### Effective hole mass of KCl (rock salt) as a function of pressure

Calculations with PBEsol in VASP are used to find a suitable pressure for KCl (rock salt). The target is an effective hole mass of 1.279 mₑ. The tolerance is 0.020 mₑ. Calculations are restricted to the settings 0, 2, 4 and 8 GPa.

The starting setting is 8 GPa. The calculated value there is 1.145 mₑ.
With 4 GPa, the second run gives 1.290 mₑ. It is chosen because the first run, made at the end of the range, gave a value that is too low. Only one side of the range was left to search.
The result is close enough to the target. The search finishes after two runs.
Interpolation gives about 4.30 GPa as the setting for exactly 1.279 mₑ.